A wanted volume per atom for Mg4SiGeO8 (P3m1) by adjusting the biaxial strain in the (10-10) plane

Sought: the biaxial strain in the (10-10) plane that brings the volume per atom of Mg4SiGeO8 (P3m1) to 11.372 Å³, within 0.010 Å³. Each run uses rigid-ion Morse in LAMMPS. The available settings are 0, +0.75, +1.5 and +2.25 %. No other setting can be run.

A first run at 0 % yields 11.096 Å³. It is known that stretching a crystal usually gives it more volume. Because the current value is too low, the next run used +0.75 % and obtained 11.180 Å³. By a straight line through the last two runs, the target lies at about +2.46 %. Taking the nearest setting, +2.25 %, the result is 11.375 Å³. That result is within the tolerance, and the search stops after three runs.